**Finding the thickness of a film with (100) faces that gives W2MoSi6 (C2/m) a target density of states near the Fermi level**

We ask at which thickness of a film with (100) faces the density of states near the Fermi level of W2MoSi6 (C2/m) reaches 0.252 states/eV per atom, within 0.020 states/eV per atom, and answer with r2SCAN+SOC calculations in the unnamed code. The structures come from a prior relaxation with r2SCAN. Runs are available at 3.9, 7.8, 11.7 and 15.6 Å and at no other setting.

The search begins at 3.9 Å, which gives 0.777 states/eV per atom.

The opening run at the edge of the range returns a value above the target. That leaves settings on one side only, and 7.8 Å comes next, with a result of 0.481 states/eV per atom.

Still short of the target, we push on in the same direction to 11.7 Å, which gives 0.296 states/eV per atom.

Since the last step goes the right way but stops short, we move on to 15.6 Å and get 0.250 states/eV per atom.

With this the search reaches 0.252 states/eV per atom within the tolerance and stops.